We search 10 crystals that contain aluminium for a minimum direct gap of 2.717 eV, allowing a tolerance of 0.080 eV. Each candidate is treated individually with GPAW at the PBE+D3(BJ) level.

Previously calculated values of the volume per atom are available for all candidates and are reported in the table that follows.

| candidate | structure | volume per atom (Å³) |
|---|---|---|
| Ga3AlN4 | P3m1 | 11.6 |
| Al4Se3S3 | P2/m | 19.8 |
| GaAlN2 | P-4m2 | 11.2 |
| GaAlN2 | R3m | 11.2 |
| Al2BAs2P | Imm2 | 18.6 |
| AlIn2As2P | Cm | 25.4 |
| Al2Tl2Se3S | P3m1 | 26.2 |
| AlGaS3 | Pmn2_1 | 22.2 |
| ScAlO3 | P3m1 | 11.2 |
| AlBiO3 | P4mm | 11.9 |

Earlier results for crystals that contain aluminium show that those with a larger volume per atom mostly have a smaller minimum direct gap. This tendency guides the choice of candidates. We begin with Al4Se3S3, for which the minimum direct gap comes out as 0.604 eV. This result is too low, so a crystal with a smaller volume per atom is chosen next: GaAlN2 (P-4m2), with a volume per atom of 11.2 Å³. It gives 2.688 eV. Accordingly, this is the crystal in question, and the search ends here.